A target formation energy among crystals that contain titanium

This section describes a search over 12 crystals that contain titanium. The target is a formation energy of -0.4561 eV/atom, with a tolerance of 0.1000 eV/atom, and each formation energy is computed with PBE in the unnamed plane-wave code, one candidate at a time. We start from results that are already available. Earlier calculations give the following values of volume per atom for the candidates.

```
candidate    structure  volume per atom (Å³)
ZrTiPb2O6         P4mm                  14.3
TiAl2CoAg2        Amm2                  15.3
K2TiAs2           Ibam                  32.1
HfTi4Al2N7         R3m                   9.6
Ti2GaCuSe6      P4/mmm                  24.4
TiNb3N4          P-6m2                  10.7
HfTi2VO8          Cmm2                  11.1
HfTi2Ge3O9        P4mm                  13.5
TiTaRu2           P2/m                  15.8
Ti8Mn4BeOs3      Pm-3m                  13.9
Ti2W3             Fmmm                  16.2
La2YTi3O9       P4/mmm                  12.1
```

Among crystals that contain titanium, a larger volume per atom mostly goes with a higher formation energy, according to earlier results. This guided which candidate to try next. The search begins with Ti2GaCuSe6. Its formation energy is -0.2405 eV/atom. The result is above the target. We therefore pick TiTaRu2, whose volume per atom is smaller at 15.8 Å³, and obtain -0.1724 eV/atom. The result for TiTaRu2 moved away from the target, against the rule of thumb, so the volume per atom is not all that counts. We continue the search. To bring the value down, we take Ti8Mn4BeOs3, which has a smaller volume per atom (13.9 Å³). This gives -0.4082 eV/atom. This crystal therefore meets the requirement, which completes the search after three runs.